# Picking out one of the crystals that contain selenium with a given effective hole mass

Here there are 12 crystals that contain selenium, and the goal is the one whose effective hole mass comes to 0.20 mₑ, within 0.02 mₑ. Each candidate is calculated separately with r2SCAN+D3(BJ), using GPAW. The geometries used here come from an earlier relaxation with PBE+D3(BJ). Earlier calculations provide the minimum direct gap for all of the candidates, collected in this table:

\begin{tabular}{lrr}
\hline
candidate & structure & minimum direct gap (eV) \\
\hline
In2SeS & P-3m1 & 1.0 \\
Al2SeS & P-6m2 & 2.7 \\
GaInSe2 & C2/m & 1.2 \\
LiSe2ClO2 & Imm2 & 1.1 \\
Ga2TeSe & P6\_3mc & 0.7 \\
Ga7InSe8 & P3m1 & 1.1 \\
Ga2TeSe & P-6m2 & 0.6 \\
GaIn3Se4 & Pm & 0.7 \\
Sn2Se3S & P-3m1 & 1.2 \\
Ga6In2Se5S3 & P3m1 & 1.2 \\
Ga4In4Se5S3 & P3m1 & 1.0 \\
Bi2Se3 & R-3m & 0.4 \\
\hline
\end{tabular}

Among earlier results for crystals that contain selenium, those with a larger minimum direct gap mostly have a larger effective hole mass, so that is what guides the choice here. The first calculation is for Ga6In2Se5S3, and the result is 0.33 mₑ. We're above the target, so we pick In2SeS, whose minimum direct gap of 1.0 eV is smaller. That gives 0.26 mₑ. The result is too high, so a crystal with a smaller minimum direct gap comes next: Ga2TeSe (P6_3mc), with a minimum direct gap of 0.7 eV. It gives 0.21 mₑ. That settles it: this crystal is the one we were looking for.